### Search over pressure for a target lattice parameter a in TiH2 (I4/mmm)

The target is a lattice parameter a of 3.147 Å ± 0.002 Å for TiH2 (I4/mmm). The pressure is varied, and each setting is evaluated with LDA in SIESTA. No settings other than 0, 3, 6, 9 and 12 GPa are accessible in the calculations.

At 0 GPa, the first calculation yielded 3.158 Å. As the result is too high and pressure usually shortens the lattice parameters, the search was moved accordingly. With 3 GPa, 3.146 Å was obtained. This lies within the tolerance, and the search was completed.